At what pressure does the mean nearest-neighbour distance of Au (fcc) come to 2.8899 Å, within 0.0020 Å? This is settled by calculations with TPSS in VASP 6.6.1. Runs could be performed at 0, 2, 4 and 8 GPa and at no other settings.

Starting at 0 GPa, the result is 2.9116 Å. Since pressure usually brings the atoms closer together and the present value is too high, 4 GPa is the natural next setting. It yields 2.8891 Å. With this value inside the tolerance, no further runs are needed.